Which biaxial strain in the (0001) plane gives KNbO3 (R3m) the wanted in-plane stress

The target is an in-plane stress of 2.711 GPa for KNbO3 (R3m), with a tolerance of 0.600 GPa. The setting varied is biaxial strain in the (0001) plane. Each run is a PBEsol calculation in VASP 6.6.1. The settings that can be computed are -2, -1, +1 and +2 %.

At -1 %, the first result is -3.052 GPa. The value so far is too low. It is known that more stretching needs more tensile stress. The next setting is therefore +1 %. It gives 2.768 GPa. The result meets the target within the tolerance. No further runs are needed.